Selection among crystals that contain tin by mean nearest-neighbour distance

Among 12 crystals that contain tin, we seek one with a mean nearest-neighbour distance of 3.023 Å within 0.040 Å. The mean nearest-neighbour distance is calculated for one candidate at a time with AM05 in SIESTA.

The mean atomic mass of each candidate, already known, is listed below.

| candidate | mean atomic mass (u) |
|---|---|
| Si3Sn2C (Imm2) | 55.6 |
| YSn3 (Cu3Au type) | 111.3 |
| Si4Ge5Sn (I-4) | 59.4 |
| CdSnO3 (R-3) | 55.8 |
| Sr2TiSnO6 (P4/mmm) | 43.8 |
| NiCu2Sn (P2_1/m) | 76.1 |
| Zn3Sn2O5 (Imm2) | 51.4 |
| Sn3Sb (I-42d) | 119.5 |
| CuAg2AuPd2Sn2 (Pm) | 115.8 |
| SnS (rock salt) | 75.4 |
| SrZrAg2Sn2 (R3m) | 105.3 |
| CuAgPdSn (Pmn2_1) | 99.1 |

Among crystals that contain tin, previous calculations indicate that a higher mean atomic mass generally accompanies a larger mean nearest-neighbour distance, and the selection is made accordingly.

1. The search starts with CuAgPdSn, which gives 2.750 Å.
2. The value lies below the target. The next candidate, CuAg2AuPd2Sn2, has a higher mean atomic mass of 115.8 u and gives 2.791 Å.
3. The result being too low, the search proceeds to Sn3Sb, whose mean atomic mass of 119.5 u is higher. It returns 3.050 Å.

With this result, the desired crystal has been found after three runs in total.